At which pressure does the lattice parameter a of CuI (zinc blende) reach 5.9958 Å, within 0.0100 Å? PBE+D3 calculations in SIESTA answer this. The answer is limited to the computed settings, which are 0, 2, 4 and 8 GPa.

A first calculation at 0 GPa yields 6.0886 Å. So far the value is too high. It is known that pressure usually shortens the lattice parameters. Accordingly 4 GPa is tried next and yields 5.9324 Å. A linear estimate through the last two points gives about 2.4 GPa, so the next run is at 2 GPa. It yields 6.0025 Å. This is within the tolerance of the target, and the search ends after three runs.